# Finding the share of P replaced by As at which GaAlP2 (P-4m2) reaches a target band gap

To find out at which share of P replaced by As the band gap of GaAlP2 (P-4m2) equals 0.88 eV to within 0.04 eV, a series of PBE calculations was run in the unnamed code. Only the settings 0, 25, 50, 75 and 100 % were available for the runs.

The search begins at 50 %, where the result is 1.32 eV. The result is above the target, but with only one run it is not clear in which direction to change the setting, so I ran a second calculation at 25 %, giving 1.48 eV. The last step went in the wrong direction, so the next run was made on the other side at 75 %, which gives 1.13 eV. Since the last change moved the value the right way but not far enough, I went further to 100 %, where the result is 0.86 eV. Since this result lies within the tolerance, the search was complete after four runs.